Selecting from films with (10-10) faces by electron affinity

Among 13 films with (10-10) faces, one with an electron affinity within 0.1 eV of 3.1 eV is sought. Calculations with r2SCAN in VASP 6.6.1 are run for one candidate at a time. For the crystal structures, a prior relaxation with PBE was used. For each candidate, the band gap is already known from earlier calculations:

```
candidate          crystal structure                    film  band gap (eV)
TiTl2As2S6(10-10)                P-3                  11.4 Å           1.22
CdS(10-10)                  wurtzite                  14.6 Å           1.75
Rb2SnF6(10-10)                 P-3m1                  10.7 Å           6.22
ZnS(10-10)                         –  13 Å, S at the surface           2.69
K2Si2Pb2O7(10-10)                P-3                  14.9 Å           3.49
Sc2AlN3(10-10)                 P-3m1                  10.8 Å           1.16
GaN(10-10)                  wurtzite                  11.2 Å           1.81
SiC(10-10)                  wurtzite        13.4 Å, H-capped           3.02
C(10-10)                    P6_3/mmc         4.4 Å, H-capped           3.05
K2PtF6(10-10)                  P-3m1                  10.2 Å           2.97
MgTe(10-10)                 wurtzite                  12.0 Å           3.00
LiCl(10-10)                 wurtzite                   3.4 Å           6.81
Na3Sb(10-10)                P6_3/mmc                   4.6 Å           0.56
```

Within films with (10-10) faces, earlier results point to a smaller electron affinity for those with a larger band gap, in most cases. This serves as a guide in the search. First in line is K2Si2Pb2O7(10-10), with an electron affinity of 1.4 eV. Since the value is below the target, a candidate with a smaller band gap is chosen: TiTl2As2S6(10-10), at 1.22 eV. Its result is 3.9 eV. Drawing a straight line through the last two points, the target lies near a band gap of 1.95 eV. The closest candidate left is GaN(10-10), at 1.81 eV, with a result of 4.1 eV. The result for GaN(10-10) moved away from the target, against the rule of thumb, so band gap is not all that counts. The search goes on. Since the value is above the target, a candidate with a larger band gap is chosen: C(10-10), at 3.05 eV. Its result is 0.6 eV. That is too low, so a crystal with a smaller band gap comes next: ZnS(10-10), with 2.69 eV. It gives 3.6 eV. The result exceeds the target. Moving to a larger band gap, the next candidate is MgTe(10-10) (3.00 eV), which gives 3.1 eV. With this result, the search has found its crystal.